### Tuning of Cs2SiF6 (Fm-3m) toward a target uniaxial stress by means of the strain along [111] under uniaxial stress

Runs at different values of the strain along [111] under uniaxial stress were performed with r2SCAN+D3(BJ) in the unnamed code in order to bring the uniaxial stress of Cs2SiF6 (Fm-3m) to 0.214 GPa, within 0.040 GPa. The settings accessible to the calculations are restricted to -2, -1, +1 and +2 %.

Starting at +2 %, the calculation yields 0.402 GPa.

It is known that more stretching needs more tensile stress. With the value so far too high, −1 % was therefore calculated next, giving −0.207 GPa.

Assuming a linear dependence between the last two points, the target would be reached at about +1.1 %. At +1 %, the nearest setting available, 0.202 GPa is obtained.

With 0.202 GPa at +1 %, the target is met. In total, three runs were required.